Which biaxial strain in the (100) plane brings the Fermi velocity of NiB (Cmcm) to a set value?

At which biaxial strain in the (100) plane does the Fermi velocity of NiB (Cmcm) reach 4.335 ×10⁵ m/s, within 0.010 ×10⁵ m/s? You answer this with WC calculations in FLEUR MaX-R8.1. All calculations use geometries relaxed beforehand with PBEsol. For this task, you pick your runs from -2.4, -1.6, -0.8 and 0 % and from nothing else.

Run one uses 0 % and returns 4.555 ×10⁵ m/s.

The first value is too high, and the setting behind it already lies at the edge of the range. The remaining candidates all lie on one side, and −1.6 % comes next. It yields 4.423 ×10⁵ m/s.

The last two runs, joined by a straight line, suggest about −2.67 %. The closest available choice is −2.4 %, and it yields 4.338 ×10⁵ m/s.

With this result the search is complete.